Matching a set Young's modulus within crystals of four elements

Among 10 crystals of four elements, a Young's modulus of 52.91 GPa (tolerance 8.00 GPa) is sought. Each candidate is calculated in turn with SevenNet-0+D3(BJ) using SevenNet 0.13.0.

The table lists the mean nearest-neighbour distance of every candidate, taken from earlier calculations.

| candidate | structure | mean nearest-neighbour distance (Å) |
|---|---|---|
| HfSnPb2O6 | C2/m | 2.18 |
| In2BrClO2 | Pmm2 | 2.31 |
| SrTaSbO6 | F-43m | 2.07 |
| AlIn6As6P | Cm | 2.56 |
| AlGa2InO6 | P-3m1 | 1.97 |
| ScGa2Cu3O6 | C2/m | 1.90 |
| Cs2GePbCl6 | Fm-3m | 2.90 |
| Ru2SnSeS2 | Pc | 2.36 |
| LaTaSi2O8 | I-4m2 | 1.75 |
| Al2Ga3InN6 | P31m | 1.93 |

The choice follows a trend seen in earlier results for crystals of four elements: where the mean nearest-neighbour distance is larger, the Young's modulus is mostly lower.

For Cs2GePbCl6, the first candidate, the Young's modulus comes out as 26.01 GPa.

This is too low, so the next candidate has a smaller mean nearest-neighbour distance: Ru2SnSeS2, with 2.36 Å. It gives 71.02 GPa.

Joining the last two results by a straight line, the target corresponds to a mean nearest-neighbour distance near 2.58 Å. Next is AlIn6As6P, at 2.56 Å, giving 51.06 GPa.

This is the crystal that was looked for, after three runs.